The strain along [1-100] under uniaxial stress at which the volume per atom of Mn2Cd2Te3Se (P3m1) reaches 25.66 Å³, within 0.01 Å³, is sought here by calculations with PET-OMat-S in UPET. The settings considered here are restricted to 0, +0.5, +1 and +1.5 %.

Starting at +0.5 %, the calculation gives 25.58 Å³. It is known that stretching a crystal usually gives it more volume. With the current value too low, the calculation was therefore repeated at +1 %, which yielded 25.62 Å³. A linear estimate from the last two runs places the target near +1.50 %. The closest setting available is +1.5 %, and it yields 25.66 Å³. This lies within the tolerance, and the search was concluded after three runs.